The share of P replaced by C required for a given density of MoP (WC type)

The aim is to establish the share of P replaced by C for which the density of MoP (WC type) lies within 0.1 g/cm³ of 7.5 g/cm³. To this end, runs at several settings were made with LDA in SIESTA. Only the settings 0, 33.3, 66.7 and 100 % are accessible to calculation.

Starting at 100 %, one obtains 8.9 g/cm³. A value that is too high at the extreme setting used first confines the search to one side. Accordingly, the next run is made at 33.3 % and gives 7.9 g/cm³. A straight line through the last two runs reaches the target at about 7 %. The nearest available setting is 0 %, which gives 7.5 g/cm³. This result agrees with the target of 7.5 g/cm³ within the tolerance, and the search ends after three runs.